The question is at which biaxial strain in the (001) plane the band gap of MgSiAs2 (I-42d) reaches 1.34 eV, within 0.03 eV. I answered it with PBEsol calculations in the unnamed code. My runs are limited to -3, -1.5, 0, +1.5 and +3 %, with nothing in between.

I started at 0 % and got 1.06 eV. This is below the target, but one run isn't enough to know where to go, so the second run was at +3 %, giving 0.83 eV. The straight line through the last two results hits the target around −3.7 %. The closest setting is −3 %, and that gives 1.36 eV. That is within the tolerance, so I stopped there.